A survey of films with (101) faces that contain oxygen for a chosen work function

Out of 8 films with (101) faces that contain oxygen, we look for a crystal whose work function comes to 3.9 eV, allowing 0.1 eV. Its work function is computed candidate by candidate with PBEsol in VASP. Earlier calculations give the mean nearest-neighbour distance of each candidate, and these values are listed in the table below.

| candidate | crystal structure | film | mean nearest-neighbour distance (Å) |
|---|---|---|---|
| CuO(101) | P4_2/mmc | 5.1 Å | 1.84 |
| HfWO4(101) | P4/mmm | 11.4 Å | 2.07 |
| Sm2SbO2(101) | I4/mmm | 3.7 Å | 2.38 |
| Cu3SO2(101) | – | 8 Å, S at the surface | 1.94 |
| FeO(101) | P4_2/mmc | 9.7 Å | 1.86 |
| Sm2TeO2(101) | I4/mmm | 7.5 Å | 2.40 |
| PtO(101) | P4_2/mmc | 10.7 Å | 2.00 |
| AgO(101) | P4_2/mmc | 11.1 Å | 2.07 |

Earlier results for films with (101) faces that contain oxygen show that those with a larger mean nearest-neighbour distance mostly have a smaller work function. This trend guides the choice of which candidate to try next.

For the first candidate, AgO(101), the work function is found to be 5.5 eV.

Since the value lies above the target, we turn to a crystal with a larger mean nearest-neighbour distance, namely Sm2TeO2(101) with 2.40 Å, and obtain 3.2 eV.

That result is too low, so a crystal with a smaller mean nearest-neighbour distance comes next: Sm2SbO2(101), whose mean nearest-neighbour distance is 2.38 Å. It gives 3.8 eV.

This crystal is therefore the one the search was looking for.